## Finding the pressure at which Au5Sn (R32) reaches a target lattice parameter a

At what pressure does Au5Sn (R32) reach a lattice parameter a of 4.985 Å, within 0.010 Å? Calculations with HSE06 in the unnamed code can answer that, as follows. Of all the settings one might want, only 0, 5, 10, 15 and 20 GPa can actually be computed.

Starting at 0 GPa, the calculation gives 5.104 Å.

Here it helps to recall that pressure usually shortens the lattice parameters. The value is currently too high, so the next run uses 5 GPa and gives 5.041 Å.

The linear estimate from the last two runs is about 9.4 GPa. The nearest setting I can use is 10 GPa, and it gives 4.991 Å.

That counts as a match for the target, and the search is finished after three runs.